## Which biaxial strain in the (0001) plane puts the mean nearest-neighbour distance of Cr2O3 (R-3c) where I want it

Target for Cr2O3 (R-3c): a mean nearest-neighbour distance of 1.9255 Å, within 0.0010 Å. I change the biaxial strain in the (0001) plane and calculate each setting with PBEsol in VASP. For this, I am restricted to runs at -3, -2, -1 and 0 %.

Starting at 0 %, I get 1.9396 Å. The current value is too high, and stretching a crystal usually moves its atoms apart. That points me to -1 %, which came out at 1.9326 Å.

Drawing a straight line through the last two points puts the target near -2.0 %. At -2 %, the nearest available, the result is 1.9261 Å. That matches 1.9255 Å within tolerance. Done.